Which of these 10 films that contain oxygen has an electron affinity of 4.05 eV, give or take 0.09 eV? We work through them one by one with PBE0@PBE runs in GPAW. All geometries had been relaxed with LDA before this step. Below is the band gap per candidate, as found in earlier calculations.

<table>
<tr><th>candidate</th><th>crystal structure</th><th>film</th><th>band gap (eV)</th></tr>
<tr><td>NaNbO3(11-20)</td><td>R3c</td><td>8.1 Å</td><td>5.455</td></tr>
<tr><td>CO2(100)</td><td>P4_12_12</td><td>8.0 Å</td><td>7.252</td></tr>
<tr><td>Mg2ZnCdO4(11-20)</td><td>P3m1</td><td>6.6 Å</td><td>4.048</td></tr>
<tr><td>Ge3S2O4(101)</td><td>–</td><td>7 Å, S at the surface</td><td>2.628</td></tr>
<tr><td>YTaO4(010)</td><td>P2/c</td><td>16.1 Å</td><td>6.895</td></tr>
<tr><td>SnSiO4(010)</td><td>Cmmm</td><td>6.4 Å</td><td>4.306</td></tr>
<tr><td>HfO2(100)</td><td>P4_2/nmc</td><td>7.0 Å</td><td>6.244</td></tr>
<tr><td>Ge3Se2O4(101)</td><td>–</td><td>7 Å, Se at the surface</td><td>2.009</td></tr>
<tr><td>InHO2(100)</td><td>Pmn2_1</td><td>9.8 Å</td><td>4.290</td></tr>
<tr><td>SiGeO4(100)</td><td>Pmn2_1</td><td>5.5 Å</td><td>5.735</td></tr>
</table>

The choice is guided by earlier results for films that contain oxygen, where a larger band gap mostly came with a smaller electron affinity.

We started with HfO2(100). Its electron affinity comes out at 1.00 eV. Too low, so we chose Ge3Se2O4(101), with a smaller band gap of 2.009 eV. It gives 4.03 eV. That matches 4.05 eV within the tolerance, so this is our crystal.